Worked example: the share of Mg replaced by Cd at which CaMg2Sb2 (P-3m1) reaches a given lattice parameter c

At what share of Mg replaced by Cd does the lattice parameter c of CaMg2Sb2 (P-3m1) reach 7.462 Å, to within 0.002 Å? We answer this with calculations using PBEsol in GPAW. Runs are available at 0, 25, 50, 75 and 100 % only, so the answer must be sought among these settings.

At 0 % the calculation gives 7.449 Å. With the first run made at a limit of the range and its value too low, settings on only one side are left for consideration. 50 % is selected next. The result is 7.470 Å. The straight line through the last pair of points crosses the target at about 31 %, so the next run is at 25 %, the nearest setting. It yields 7.461 Å. That result is close enough to the target of 7.462 Å, and the search ends after three runs.